**Crystals that contain indium and the search for a wanted elastic constant C12**

We look among 12 crystals that contain indium for one whose elastic constant C12 equals 130 GPa to within 5 GPa. Each candidate in turn receives an LDA calculation in the unnamed plane-wave code.

The following table gives, for every candidate, the formation energy known from earlier calculations.

| candidate | structure | formation energy (eV/atom) |
|---|---|---|
| TiInN2 | P4/mmm | -0.73 |
| In4SbP3 | P-43m | -0.14 |
| Y2ScInN4 | R-3m | -1.56 |
| In4As3P | P-43m | -0.20 |
| GaInSeS | R3m | -0.57 |
| Sc3In2N5 | R-3m | -1.34 |
| In4Bi3Sb | P-43m | 0.02 |
| InPS4 | I-4 | -0.47 |
| GaInN2 | P3m1 | -0.38 |
| In4SbAs3 | P-43m | -0.15 |
| AlInO3 | R3c | -2.60 |
| ZnIn2O4 | spinel | -1.79 |

The choice of the next candidate follows a trend seen in earlier results for crystals that contain indium: a higher formation energy mostly comes with a lower elastic constant C12.

1. The search starts with Y2ScInN4. Its elastic constant C12 is 115 GPa.
2. This result is too low, so we turn to a crystal with a lower formation energy: ZnIn2O4, whose formation energy is -1.79 eV/atom. It gives 131 GPa.

Here the result agrees with the target of 130 GPa, which identifies this crystal as the one sought.